Pressure required for a target lattice parameter b in GaIn3Sb2P2 (Cmm2)

The question is which pressure brings the lattice parameter b of GaIn3Sb2P2 (Cmm2) to 8.57 Å, within 0.01 Å. Calculations with PET-OMAD-S in UPET answer it. The available settings are limited to 0, 1, 2, 3 and 4 GPa.

The first run, at 0 GPa, gives 8.62 Å. Pressure usually shortens the lattice parameters. With the value too high, the next run uses 2 GPa and gives 8.53 Å.

A straight line through the last two runs reaches the target at about 1.1 GPa. The nearest available setting, 1 GPa, gives 8.57 Å. The result lies within tolerance. Total: three runs.